Which pressure brings the elastic constant C11 of KH (rock salt) to 80.8 GPa, within 2.0 GPa? Calculations with PBEsol, carried out in VASP, settle this. Runs are possible at 0, 1.5, 3 and 6 GPa and at no other setting.

The first run, at 0 GPa, gives 32.2 GPa.

With the first run at the edge of the range and its value too low, one side of the range is closed. The next run is at 3 GPa. Its value is 57.5 GPa.

The last two runs define a straight line. It meets the target at roughly 5.8 GPa, so the next run is at 6 GPa. The value is 80.7 GPa.

The result of 80.7 GPa at 6 GPa meets the target. In total, three runs were needed.